## The pressure required for a chosen density in Si3Ge3N8 (P-6)

For Si3Ge3N8 (P-6), which pressure brings the density to 4.44 g/cm³, within 0.02 g/cm³? Each trial is a MACE-MPA-0 calculation in MACE. The available settings are 0, 5, 10, 15 and 20 GPa. There are no runs at any other setting.

The first run is at 0 GPa and gives 4.25 g/cm³.

The value so far is too low. Since pressure raises the density, the next setting to try is 10 GPa, on the side that this points to. It gives 4.44 g/cm³.

That is within the tolerance, so the search stops here.